## Screening of crystals of space group I-42m by elastic constant C13

Candidates: 14 crystals of space group I-42m. Wanted: an elastic constant C13 of 89.9 GPa, tolerance 3.0 GPa. The elastic constant C13 is computed candidate by candidate with PET-OMat-S in UPET.

The volume per atom of each candidate is known from earlier calculations. The table below lists them.

```
candidate,volume per atom (Å³)
ZnGa2SnN4,12.807
Li2Cu2MoS4,18.345
Cu2HgGeTe4,29.564
Ga2NiSe4,24.191
Be3CoO4,8.152
Mg2AlCuS4,20.809
Zr2HfVO8,11.245
BeAl2SiAs4,21.466
Mg2AlCuSe4,24.456
B4AsP3,12.268
In2CdSiAs4,27.209
Mg2AlCuTe4,31.147
Mn2GaAgSe4,25.607
AlCd2AgO4,14.945
```

Earlier results for crystals of space group I-42m show a trend. Those with a larger volume per atom mostly have a lower elastic constant C13. This guides the choice of the next candidate.

The first candidate is Li2Cu2MoS4. Its elastic constant C13 comes out as 35.4 GPa. The result is below the target. Zr2HfVO8 has a smaller volume per atom (11.245 Å³) and is tried next. It gives 90.2 GPa. The target was 89.9 GPa. This crystal meets it. No further candidates are needed.